The density of Ge2N2O (Cmc2_1) depends on the share of Ge replaced by Ti. The aim is a value of 4.6 g/cm³, within 0.1 g/cm³. The runs use PBEsol in VASP 6.6.1. Calculations are available only at 0, 25, 50, 75 and 100 %.

The first run is at 25 %. It gives 4.0 g/cm³. This value is too low. One run does not show which way to go. A second run is therefore made at 75 %. It gives 3.2 g/cm³. The value moved away from the target. So the search turns to 0 %, on the other side. The value there is 4.5 g/cm³. This value is close enough to the target. The search is complete.